**Which share of Se replaced by Cu gives Se (P3_121) the desired lattice parameter c**

We ask at which share of Se replaced by Cu the lattice parameter c of Se (P3_121) reaches 5.00 Å, within 0.01 Å. rVV10 calculations in the unnamed code answer this. Calculations are available only at 0, 3.7, 5.56 and 11.11 %.

A first run at 0 % yields 5.19 Å. The search began at an end of the available settings. That result exceeds the target. The next candidate is 5.56 %, on the only side left. It yields 5.10 Å. Drawing a straight line through the last two results points to about 11.7 %. At the nearest setting, 11.11 %, the result is 5.00 Å. This value is close enough to 5.00 Å. The search is complete after three runs.

All runs described above are listed below in order.

\begin{tabular}{lr}
\hline
share replaced (\%) & c (Å) \\
\hline
0 & 5.19 \\
5.56 & 5.10 \\
11.11 & 5.00 \\
\hline
\end{tabular}